The in-plane stress of TeSe5 (C2) depends on the biaxial strain in the (010) plane. We look for the biaxial strain in the (010) plane at which it equals 2.035 GPa, within 0.200 GPa. All runs use PBE+D3(BJ) in VASP 6.6.1. Runs are possible only at the settings -3, -1.5, +1.5 and +3 %.

Step 1: run at +1.5 %. The value is 1.047 GPa.

The value so far is too low. We know that more stretching needs more tensile stress. This tells us which side to search. The next setting is +3 %, and it gives 1.960 GPa. This is within the tolerance. The search ends here.